This section seeks the share of Ga replaced by Al for which GaAs (wurtzite) attains a density of 3.742 g/cm³, allowing a deviation of 0.080 g/cm³. The density is calculated with PBEsol using GPAW. Runs were possible at 0, 16.7, 50, 83.3 and 100 % only, and the discussion below is confined to these settings.

As a starting point, the calculation at 83.3 % gives 3.941 g/cm³. This value is above the target, and a single run does not reveal in which direction the setting should change. A second calculation is therefore made at 50 %, giving 4.452 g/cm³. A linear estimate based on the last two runs places the target near 96 %. The closest setting that can be used is 100 %, and there the result is 3.686 g/cm³. This lies within the tolerance, and the search therefore ends after three runs.